## The pressure at which Al2GaSb2As (Imm2) reaches the wanted density

The question was which pressure brings the density of Al2GaSb2As (Imm2) to 4.98 g/cm³, give or take 0.02 g/cm³. I answered it with PBEsol runs in Quantum ESPRESSO. Keep in mind that the settings are limited to 0, 1.5, 3, 4.5 and 6 GPa.

I started at 4.5 GPa. That gave 4.88 g/cm³.

The value is too low. From physics, pressure raises the density. So the next run uses 6 GPa. The result is 4.97 g/cm³.

This lies within the tolerance of the target. The search took two runs.